**Which of the films with (100) faces that contain sulfur has the wanted work function**

The target is a work function of 4.5 eV, with a tolerance of 0.1 eV, among 9 films with (100) faces that contain sulfur. Each candidate is calculated separately with PBE in VASP.

The mean nearest-neighbour distance of each candidate is already known from earlier calculations:

| candidate | crystal structure | film | mean nearest-neighbour distance (Å) |
|---|---|---|---|
| V3Mn3S2O10(100) | – | 10 Å, S at the surface | 1.9215 |
| Ir5S2O8(100) | – | 11 Å, S at the surface | 2.0133 |
| YFeAsS(100) | P4/nmm | 8.9 Å | 2.4713 |
| Nb3W3S2O10(100) | – | 11 Å, S at the surface | 2.0468 |
| TaInS2O2(100) | Cmmm | 10.1 Å | 2.1342 |
| Pd4S(100) | P-42_1c | 10.4 Å | 2.3209 |
| CoAuAs2S2(100) | P2_1 | 11.8 Å | 2.3412 |
| CoSbS(100) | Pmn2_1 | 5.5 Å | 2.2296 |
| ZrSiS(100) | P4/nmm | 16.0 Å | 2.5822 |

Among films with (100) faces that contain sulfur, a larger mean nearest-neighbour distance has mostly gone with a smaller work function in earlier results, so the next candidate is chosen accordingly.

I started with V3Mn3S2O10(100) and got a work function of 5.9 eV.

The last result lies above the target. Going to a larger mean nearest-neighbour distance, the choice is Pd4S(100) with 2.3209 Å, giving 4.8 eV.

Drawing a straight line through the last two results gives a mean nearest-neighbour distance of roughly 2.4298 Å. The closest remaining match is YFeAsS(100) at 2.4713 Å, with a result of 4.5 eV.

The value is acceptably close to 4.5 eV, which makes this crystal the answer.